## Maximum zone-centre phonon frequency without LO shift screening across crystals that contain carbon

This section searches 13 crystals that contain carbon for one with a maximum zone-centre phonon frequency without LO shift of 830.3 cm⁻¹ to within 8.0 cm⁻¹, calculating the maximum zone-centre phonon frequency without LO shift of each candidate in turn with PET-OMat-S in UPET.

For each candidate, the mean nearest-neighbour distance from earlier calculations is as follows.

| candidate | mean nearest-neighbour distance (Å) |
|---|---|
| TiCrSiC3 (P3m1) | 1.927 |
| Cs4CuRhC4 (P-3m1) | 2.245 |
| Ti3CdC (Pm-3m) | 2.297 |
| Nb3MoCN2 (I4mm) | 2.142 |
| VGaC2 (P6_3mc) | 1.927 |
| NbV3C4 (Pm-3m) | 2.134 |
| Ge2Pb3C (P3m1) | 2.557 |
| Ge7C5 (R3) | 1.864 |
| TiWCN (P2/m) | 2.130 |
| In3Pt3BC (Amm2) | 2.361 |
| Ta8Nb2C5 (C2/m) | 2.192 |
| Si9C (Cm) | 2.188 |
| TiTaNb2C4 (P2/m) | 2.216 |

Earlier results for crystals that contain carbon show that those with a larger mean nearest-neighbour distance mostly have a lower maximum zone-centre phonon frequency without LO shift. This guides the choice of candidates.

First, NbV3C4 is calculated, giving 719.0 cm⁻¹.

Below target, so the next choice is TiCrSiC3, with a smaller mean nearest-neighbour distance of 1.927 Å. It yields 752.5 cm⁻¹.

This is too low, so a crystal with a smaller mean nearest-neighbour distance is next: Ge7C5, with a mean nearest-neighbour distance of 1.864 Å. It gives 835.0 cm⁻¹.

With a deviation from 830.3 cm⁻¹ inside the tolerance, this crystal is the one sought.